At which pressure does the lattice parameter b of SrCuPbO3 (Imm2) reach 3.880 Å, within 0.005 Å? To answer this I ran calculations with MACE-MPA-0 in MACE 0.3.16. Runs are possible only at the following settings: 0, 2.5, 5 and 10 GPa.

I began at 0 GPa, which gave 3.979 Å.

With the result too high, I relied on the fact that pressure usually shortens the lattice parameters. That points towards 5 GPa, which gave 3.921 Å.

Drawing a straight line through the last two results, one arrives at about 8.5 GPa. The closest setting available is 10 GPa, and it gave 3.878 Å.

As this is within the tolerance, no further runs were needed. The search took three runs in total.

The runs described above are listed below in the order in which they were made.

| pressure (GPa) | b (Å) |
|---|---|
| 0 | 3.979 |
| 5 | 3.921 |
| 10 | 3.878 |